Picking a candidate from crystals that contain phosphorus by mean nearest-neighbour distance

This memo tracks a search through 16 crystals that contain phosphorus for a mean nearest-neighbour distance of 2.4039 Å, within 0.0200 Å. Each candidate is run separately with MACE-MPA-0 in MACE 0.3.16. Each candidate's mean atomic mass is known beforehand and is listed here.

| candidate | mean atomic mass (u) |
|---|---|
| GdZnPO (R-3m) | 67.40 |
| BP (wurtzite) | 20.89 |
| GaPb3PO7 (P6_3mc) | 69.52 |
| Ga5SbAs4P2 (R3) | 69.33 |
| TaNb3P4 (C2) | 72.95 |
| Ga5InAs4P2 (R3) | 68.76 |
| WP (zinc blende) | 107.41 |
| Ta3Nb3AsP5 (Cm) | 87.61 |
| WP (rock salt) | 107.41 |
| GaInAsP (Pmm2) | 72.61 |
| KLi2PS4 (I-42m) | 26.52 |
| SrMn2P2 (P-3m1) | 51.89 |
| BaPSe3 (P2_1/c) | 81.04 |
| Al2InAuP4 (Pmm2) | 61.21 |
| Ga4Sb2AsP (Pm) | 78.54 |
| HgSiPN (P3m1) | 68.41 |

Earlier work on crystals that contain phosphorus gives a useful rule of thumb: higher mean atomic mass, mostly larger mean nearest-neighbour distance. That is what steers the next pick. For the first candidate, WP (rock salt), the mean nearest-neighbour distance is 2.4751 Å. Since the value is too high, we try Ta3Nb3AsP5, which has a lower mean atomic mass of 87.61 u. Result: 2.5159 Å. Ta3Nb3AsP5 moved us further from the target, contrary to the rule of thumb. So mean atomic mass alone does not decide it, and we continue. Since the value is too high, we try TaNb3P4, which has a lower mean atomic mass of 72.95 u. Result: 2.5129 Å. Too high. Next is Al2InAuP4, whose mean atomic mass is lower at 61.21 u, and it gives 2.4021 Å. The search is done, since this crystal is the match. Total: four runs.